Here we search for one setting. What biaxial strain in the (001) plane brings the mean nearest-neighbour distance of AlBN2 (P-4m2) to 1.6929 Å? We accept any result within 0.0020 Å. The runs use UPET 0.3.1 with PET-MAD-S 1.6. Keep in mind that we cannot pick any setting we like. Runs exist for 0, +1.5, +3 and +4.5 % and nothing else.

We begin with a run at +1.5 %. It returns 1.7054 Å. So far the value is too high. Since stretching a crystal usually moves its atoms apart, the search moves to 0 %. That run gives 1.6925 Å.

The result lies within the tolerance. The search is over after two runs. If we interpolate between runs, the exact value of 1.6929 Å falls at about +0.05 %.